Among 9 crystals of space group P3m1 that contain carbon, I searched for one whose elastic constant C11 is 272.1 GPa to within 10.0 GPa. Each candidate was calculated separately with PET-OMat-S in UPET.

Earlier calculations provide the formation energy for all candidates. I list them here.

| candidate | formation energy (eV/atom) |
|---|---|
| HfNbMo2C2 | −0.39 |
| TaSnPbC | 0.71 |
| Ti2TaSiC4 | −0.11 |
| NbVC | −0.45 |
| VSnPbC | 0.73 |
| Ge2SnPb3C2 | 0.91 |
| NbSnPbC | 0.66 |
| TiTa4NbC6 | −0.68 |
| Si5Ge3C4 | 0.40 |

Earlier results for crystals of space group P3m1 that contain carbon link the two properties: a higher formation energy mostly means a lower elastic constant C11. I pick the candidate accordingly.

Starting candidate: NbVC, result 375.8 GPa. The result is above the target. Next came Ti2TaSiC4, with a higher formation energy of −0.11 eV/atom, which gave 277.0 GPa. This is the crystal the search was meant to find, and no further candidates need checking.